**Adjusting pressure to reach a target lattice parameter c in MoPI (P-6m2)**

For MoPI (P-6m2), the pressure is varied until the lattice parameter c comes to 12.0461 Å within 0.0100 Å, with each run calculated by PBE+D3(BJ) in VASP 6.6.1. The available settings are 0, 1.5, 3 and 6 GPa, and runs at settings in between are not possible.

At 0 GPa, the first result is 12.1702 Å. At present the value is too high. Physics tells us that pressure usually shortens the lattice parameters, so 1.5 GPa comes next. Its result is 12.1015 Å. The linear estimate through the last two points is about 2.7 GPa. At 3 GPa, the nearest setting available, the result is 12.0451 Å. That is close enough to 12.0461 Å, and the search stops after three runs.